Among 13 crystals of four elements, one is sought whose formation energy lies within 0.0900 eV/atom of -1.4386 eV/atom. Candidates are calculated one after the other, using PBE in CP2K. Known values of mean atomic mass for the candidates:

| candidate | structure | mean atomic mass (u) |
|---|---|---|
| CoPb2TeO6 | Fm-3m | 69.7 |
| AlPt2Ir2As | P4mm | 146.1 |
| Ga2In4Sb3P3 | P3m1 | 88.1 |
| KHf2FeO6 | Amm2 | 54.8 |
| LaTiSe2N | I2_12_12_1 | 71.7 |
| GaCuSi2O6 | C2/c | 28.5 |
| Ti2PtWSi4 | Pm | 73.4 |
| SiGe2SnO8 | P1 | 35.0 |
| SiSnPbC | Pmm2 | 91.5 |
| CoPt5Si5Ge | Pm | 103.9 |
| Cs3Rb3Br2O2 | Fmmm | 84.7 |
| ZrHf2GeO8 | C222 | 54.1 |
| Cs2PtBr3Cl3 | R3m | 89.7 |

For crystals of four elements, the mean atomic mass and the formation energy mostly rise together. Earlier results show this. The choice of the next candidate follows it. The first candidate is AlPt2Ir2As. Its formation energy comes out at -0.1742 eV/atom. Above the target. The search turns to CoPt5Si5Ge, whose mean atomic mass is 103.9 u, a lower value. Its result is -0.5010 eV/atom. The result is above the target. The next candidate should have a lower mean atomic mass. Ti2PtWSi4, at 73.4 u, gives -0.4189 eV/atom. The run for Ti2PtWSi4 went the wrong way. The mean atomic mass evidently does not settle the outcome by itself. Since the value is too high, a candidate with a lower mean atomic mass is chosen, namely SiGe2SnO8 (35.0 u). The calculation gives -1.6814 eV/atom. A straight line through the last two results puts the target at a mean atomic mass of about 42.4 u. Of the candidates left, ZrHf2GeO8 comes nearest, with 54.1 u. It gives -2.9777 eV/atom. ZrHf2GeO8 did not behave as the rule of thumb expects. Its result went further from the target. So the mean atomic mass alone does not decide. As the value lies below the target, LaTiSe2N is selected, having a higher mean atomic mass of 71.7 u. It gives -1.4099 eV/atom. The search ends with this crystal, after six runs. Its result is within the tolerance.